Which of 9 chlorine-doped crystals has a change in volume per atom of −0.661 %, to within 0.100 %? The change in volume per atom is calculated for one candidate after another with SevenNet-l3i5+D3(BJ) in SevenNet 0.13.0.

Earlier calculations already provide distance to the site's neighbours for all candidates, summarised in this table.

```
candidate	crystal structure	defect	mean distance to neighbours (Å)
WSe2	P6_3/mmc	Cl-doped, cell of 24 atoms	2.5118
BN	wurtzite	Cl-doped, cell of 72 atoms	1.8417
ZrTiPb2O6	Pmm2	Cl-doped, cell of 40 atoms	2.4729
Ga3InS4	P3m1	Cl-doped, cell of 32 atoms	2.6473
Mg3ZnTe4	P-43m	Cl-doped, cell of 32 atoms	2.8544
Sn4Se3S5	Pm	Cl-doped, cell of 24 atoms	2.7886
ZrHf3Se8	P-3m1	Cl-doped, cell of 36 atoms	2.6900
Ga8Se5S3	Cm	Cl-doped, cell of 32 atoms	2.5553
Al4Se3S	P3m1	Cl-doped, cell of 32 atoms	2.4950
```

Guiding the choice is a rule from earlier results for chlorine-doped crystals: as distance to the site's neighbours rises, change in volume per atom mostly falls.

Starting with Cl-doped ZrTiPb2O6, the calculation gives 2.651 %.

Since the result is above the target, Cl-doped Mg3ZnTe4 is chosen next for its larger distance to the site's neighbours of 2.8544 Å. Its result is −0.733 %.

The search is complete after two runs, since this crystal meets the target.